## Finding the biaxial strain in the (010) plane that gives WSnO4 (Pnna) the wanted density

At which biaxial strain in the (010) plane does the density of WSnO4 (Pnna) reach 7.15 g/cm³, within 0.02 g/cm³? We answered this with calculations using CHGNet 0.3.0 in the chgnet package. The available runs are restricted to -2.4, -1.2, 0, +1.2 and +2.4 %, and intermediate settings were not computed.

A first calculation at 0 % yields 7.02 g/cm³. Given that stretching a crystal usually lowers its density, a value that is too low points toward -1.2 %, and the run there gave 7.16 g/cm³. The result falls within the tolerance, so no further runs are needed. In total the search took two runs.